Selection from crystals that contain iron by volume per atom

Candidates: 9 crystals that contain iron. Target: a volume per atom of 13.9 Å³, within 0.5 Å³. Method PBE, code CP2K 2026.2, one candidate per run.

For all candidates, the mean atomic mass is known beforehand:

| candidate | structure | mean atomic mass (u) |
|---|---|---|
| TaFePb2O6 | Fm-3m | 74.7 |
| Ti2FeSe2S2 | C2/m | 53.4 |
| FeTe2 | Pnnm | 103.7 |
| FeSn2 | P4/mmm | 97.8 |
| MnFeB | Fmmm | 40.5 |
| FeWB8 | C2/m | 32.6 |
| Ti2Fe4SnC | P4/mmm | 56.2 |
| FeCoB2 | Pmn2_1 | 34.1 |
| GaFeNiPt | F-43m | 94.8 |

Among crystals that contain iron, a higher mean atomic mass mostly goes with a larger volume per atom, according to earlier results. The search uses this.

Run 1 is FeCoB2. Its volume per atom is 7.9 Å³.

To bring the value up, TaFePb2O6 is taken next, with a higher mean atomic mass of 74.7 u. It gives 13.1 Å³.

Too low. The next choice is GaFeNiPt, whose mean atomic mass is higher at 94.8 u. It yields 13.6 Å³.

It matches the target of 13.9 Å³. Search complete after three runs.